Task: find the biaxial strain in the (0001) plane at which Ga2TeSe (R3m) has a density of 5.33 g/cm³ (tolerance 0.01 g/cm³). Method: rev-vdW-DF2, in VASP. Runs can be made only at -3.6, -2.4, -1.2 and 0 %.

Starting at 0 %: 5.16 g/cm³. The value is too low. Given that stretching a crystal usually lowers its density, the appropriate next setting is −2.4 %. The run with −2.4 % gives 5.33 g/cm³. The result lies within the tolerance around the target 5.33 g/cm³. The search stops after two runs.